The question considered here is which of 12 crystals that contain zinc reaches an effective hole mass of 0.556 mₑ to within 0.040 mₑ. Calculations in FLEUR MaX-R8.1 with PBEsol address it, candidate by candidate. Values of the band gap, obtained in earlier calculations, are available for all candidates and are given below.

| candidate | structure | band gap (eV) |
|---|---|---|
| MgZnAl4Se8 | F-43m | 1.599 |
| ZnO | zinc blende | 0.607 |
| Zn2AlInP2S2 | R3m | 0.934 |
| Zn3Te2Se | I-4m2 | 1.028 |
| Mg3Zn2O5 | Immm | 2.630 |
| MgZnSe2 | R3m | 1.566 |
| ZnS | wurtzite | 2.163 |
| Mg4ZnCdO6 | P2/m | 2.421 |
| ZnO | wurtzite | 0.711 |
| MgZn3Se4 | P3m1 | 1.395 |
| ZnBeS2 | P3m1 | 2.945 |
| Mg4ZnCdO6 | P-3m1 | 2.213 |

The choice of candidates draws on earlier results for crystals that contain zinc, which indicate that a larger band gap mostly goes together with a larger effective hole mass. The calculation for Zn2AlInP2S2, taken first, gives 0.290 mₑ. Since the result falls short of the target, the next candidate is chosen with a larger band gap. This is MgZn3Se4, with a band gap of 1.395 eV, and its calculation yields 0.296 mₑ. To raise the result, a candidate with a larger band gap is selected, namely MgZnAl4Se8 (1.599 eV). It yields 0.550 mₑ. This crystal is therefore the one that was sought, and the search ends after three runs.